The question was which biaxial strain in the (010) plane brings the density of SrGePbO4 (P2_12_12_1) to 6.33 g/cm³, give or take 0.01 g/cm³. I answered it with PET-MAD-S 1.6 runs in UPET. The calculations can only be done at 0, +0.75, +1.5 and +2.25 %, so those are the values to pick from.

The starting point was 0 %, which gave 6.53 g/cm³. The value is too high. From physics, stretching a crystal usually lowers its density. So the next run uses +0.75 %. The result is 6.46 g/cm³.

A straight line through the two latest results hits the target near +2.14 %. The nearest setting is +2.25 %, and there the result was 6.33 g/cm³. This lies within the tolerance of the target. The search took three runs.

The table below lists every run in order.

| strain (%) | density (g/cm³) |
|---|---|
| 0 | 6.53 |
| 0.75 | 6.46 |
| 2.25 | 6.33 |